Which of 10 crystals that contain aluminium has an effective electron mass of 0.76 mₑ, within 0.02 mₑ? The effective electron mass is calculated with LDA in Quantum ESPRESSO, one candidate at a time. Before these calculations, all structures had been relaxed with r2SCAN.

The following values of band gap come from earlier calculations on the candidates.

```
candidate,structure,band gap (eV)
InAlN2,R3m,0.834
ZnAlSbTe,R3m,0.956
ScAlO3,cubic perovskite,1.419
ScAl2B5P8,Cm,0.346
YAlO3,Imma,4.272
AlGa4In3N8,Pm,0.769
Al7Sb2As2P3,R3m,0.300
Sc5Al3N8,P3m1,1.298
LaAlO3,cubic perovskite,3.429
LaYAl2O6,I-42m,3.567
```

Among crystals that contain aluminium, a larger band gap has mostly gone with a larger effective electron mass in earlier results. The search uses this to pick the next candidate.

The search starts with AlGa4In3N8, which gives 0.12 mₑ. This is too low, so a crystal with a larger band gap is next: YAlO3, at 4.272 eV. It gives 0.76 mₑ. The search ends with this crystal, which meets the target of 0.76 mₑ after two runs.